Finding the pressure at which OsTcO6 (P4/mmm) reaches a target lattice parameter a

At what pressure is the lattice parameter a of OsTcO6 (P4/mmm) 5.35 Å, to within 0.01 Å? We find out with RPBE calculations in VASP. Runs are possible only at 0, 4, 8 and 16 GPa.

At 8 GPa, the first result is 5.29 Å.

The value so far is too low. Since pressure usually shortens the lattice parameters, the next run uses 4 GPa. It gives 5.32 Å.

The last two runs, joined by a straight line, point to about 0.0 GPa. The next run, at 0 GPa, the nearest available setting, gives 5.35 Å.

The result is close enough to the target of 5.35 Å. The search stops here.